This section looks for the biaxial strain in the (001) plane that brings the in-plane stress of HfTi2VO8 (Cm) to -8.6 GPa within 0.8 GPa. Each run is a SevenNet-0+D3(BJ) calculation in SevenNet. Runs can only be done at the following settings: -3, -1.5, +1.5 and +3 %.

The first run, at -1.5 %, gives -4.1 GPa. It helps to remember that more stretching needs more tensile stress. Our value is too high, so -3 % is the next setting on the right side, and it gives -8.2 GPa. That falls within the tolerance, so the search is finished.